# Finding a target mean nearest-neighbour distance among crystals that contain aluminium

Among 12 crystals that contain aluminium, we want one whose mean nearest-neighbour distance is 2.824 Å, within 0.030 Å. The mean nearest-neighbour distance is calculated for each candidate in turn, with MACE-MPA-0 in MACE.

The table gives the mean atomic mass of each candidate, which is known in advance.

\begin{tabular}{lrr}
\hline
candidate & structure & mean atomic mass (u) \\
\hline
Al3Co2 & P-3m1 & 39.76 \\
TiTaAl3Co3 & Pmm2 & 60.82 \\
GdAlO3 & C2/m & 46.45 \\
Sc5Al3N8 & Pm & 26.11 \\
AlInSbN & P-4m2 & 69.39 \\
InAlN2 & I-42d & 42.45 \\
MgZrAl2O6 & Imm2 & 26.55 \\
Al2Ni3Cu & P-6m2 & 48.93 \\
Al2Ga3InAs3N3 & P31m & 53.73 \\
AlInBi2 & P-4m2 & 139.94 \\
YSc3Al3N7 & I4mm & 28.77 \\
Al3Ga2P5 & Imm2 & 37.53 \\
\hline
\end{tabular}

Earlier work on crystals that contain aluminium gives a useful rule of thumb: higher mean atomic mass, mostly larger mean nearest-neighbour distance. That is what steers the next pick. Our first run is on Al2Ni3Cu, which gives 2.396 Å. That is too low, so we move to a crystal with a higher mean atomic mass: AlInSbN, at 69.39 u. It gives 2.235 Å. The result for AlInSbN moved away from the target, against the rule of thumb, so mean atomic mass is clearly not the whole story. We carry on. Since the value is too low, we try AlInBi2, which has a higher mean atomic mass of 139.94 u. Result: 2.831 Å. So this is the one, and the search ends here.